Target: a density of states near the Fermi level of 0.6 states/eV per atom, within 0.1 states/eV per atom, among 12 films with (11-20) faces. Each candidate is calculated in turn using PBEsol in Quantum ESPRESSO 7.5.

Below is the mean nearest-neighbour distance of each candidate, taken from earlier calculations.

```
candidate          crystal structure                     film  mean nearest-neighbour distance (Å)
CoNiSi2Ge2(11-20)                R3m                    3.9 Å                               2.3094
Bi(11-20)                       R-3m                   13.6 Å                               3.0383
Hf2CN(11-20)                    R-3m                    8.1 Å                               2.1743
PtRh(11-20)                     R-3m                    5.4 Å                               2.6008
ZrHf3N4(11-20)                  R-3m                    6.4 Å                               2.1501
Nb2CoCuSn2(11-20)               P3m1                    4.3 Å                               2.5825
Si3Ge5C2(11-20)                  R3m                    5.4 Å                               2.1048
NbSiC2(11-20)                    R3m                    4.8 Å                               1.8852
Si3C(11-20)                     P3m1                   10.1 Å                               1.9952
Sr2CaLa3(11-20)                    –  12 Å, Ca at the surface                               3.5154
Sc2V(11-20)                    P-6m2                   11.7 Å                               2.7681
HfWN2(11-20)                   P-6m2                    7.3 Å                               2.1073
```

In films with (11-20) faces, as earlier results show, a higher density of states near the Fermi level mostly accompanies a larger mean nearest-neighbour distance. The search uses this as a guide.

Candidate one is Nb2CoCuSn2(11-20): 1.0 states/eV per atom. That is too high. The next candidate has a smaller mean nearest-neighbour distance: CoNiSi2Ge2(11-20) (2.3094 Å), which gives 0.5 states/eV per atom. The search ends with this crystal, which meets the target after two runs.